# Which of the films with (110) faces had the wanted ionisation energy

To find which of 11 films with (110) faces reached an ionisation energy of 4.36 eV, within 0.09 eV, candidates were calculated singly with PBEsol in Quantum ESPRESSO.

The band gap of the candidates had been calculated before, and the values appear in the table below.

| candidate | crystal structure | film | band gap (eV) |
|---|---|---|---|
| SiGe7(110) | C2/m | 13.0 Å, H-capped | 0.489 |
| Ga2SbAs(110) | – | 8 Å, Sb at the surface | 0.444 |
| SrF2(110) | fluorite | 8.2 Å | 5.636 |
| Rb3I2Br(110) | P4/mmm | 6.0 Å | 3.427 |
| ZnCd2Te3(110) | Cmc2_1 | 13.2 Å | 1.443 |
| GeSn(110) | zinc blende | 8.6 Å, H-capped | 0.670 |
| YAl2N3(110) | Cmc2_1 | 15.0 Å | 2.155 |
| GaAs(110) | zinc blende | 4.0 Å | 1.492 |
| BN(110) | – | 8 Å, B at the surface | 2.370 |
| Si3Sn(110) | C2/m | 11.6 Å, H-capped | 1.065 |
| ZrNF(110) | half-Heusler | 5.5 Å | 2.549 |

Previous calculations on films with (110) faces had shown a tendency for the ionisation energy to be higher when the band gap was larger. That tendency guided which candidate came next.

The calculation for GeSn(110), the first candidate, gave 4.46 eV. The value was too high, pointing to a smaller band gap. The next candidate, SiGe7(110) with 0.489 eV, gave 4.40 eV. The match was close enough to 4.36 eV, and the search among the crystals ended with this one.